# Screening crystals of three elements by formation energy

The task: find one of 8 crystals of three elements whose formation energy is -2.67 eV/atom, within 0.10 eV/atom. We calculate candidates one by one with PBE+U in VASP.

Each candidate comes with a known mean atomic mass, listed below.

| candidate | structure | mean atomic mass (u) |
|---|---|---|
| EuFe10W2 | Immm | 82.93 |
| In3FeO6 | Pc | 49.63 |
| EuMoC4 | Pbam | 49.33 |
| Mn3Rh2O8 | Cmce | 38.36 |
| CsVF4 | Pmmn | 43.31 |
| Cr2CuF7 | C2/c | 30.05 |
| RbCr2F7 | P2/m | 32.24 |
| Rb3NiF6 | P-1 | 42.91 |

We draw on earlier results for crystals of three elements. In these, a higher mean atomic mass mostly means a higher formation energy. That steers the choice.

The first candidate is EuFe10W2. Its formation energy comes out as 0.12 eV/atom. The result lies above the target. The next candidate needs a lower mean atomic mass. We take In3FeO6 (49.63 u) and get -1.88 eV/atom. The linear estimate gives a mean atomic mass of about 36.48 u. Of the crystals left, Mn3Rh2O8 lies nearest, at 38.36 u. We get -1.56 eV/atom. Here the guide does not hold. Mn3Rh2O8 moves away from the target, so the mean atomic mass is not the whole story. We go on. We need a lower value, so we move to a lower mean atomic mass. Cr2CuF7 has 30.05 u and gives -2.67 eV/atom. This is the crystal we are looking for, so the search ends.